## Finding the strain along [0001] under uniaxial stress at which Sc2GaInO6 (P-3m1) reaches a target mean nearest-neighbour distance

The question: at which strain along [0001] under uniaxial stress does the mean nearest-neighbour distance of Sc2GaInO6 (P-3m1) reach 2.093 Å, within 0.001 Å? We answer it with SevenNet-l3i5 calculations in SevenNet. The setting is limited to a fixed set. It can take -1.5, -0.75, 0, +0.75 and +1.5 %, and nothing in between.

First run: 0 %. Result: 2.088 Å. We try +1.5 % next, because the value is too low and stretching a crystal usually moves its atoms apart. The run gives 2.095 Å.

Draw a straight line through the last two points. It hits the target near +1.07 %. The next run is at +0.75 % and gives 2.092 Å. The tolerance is met, and no further run is needed.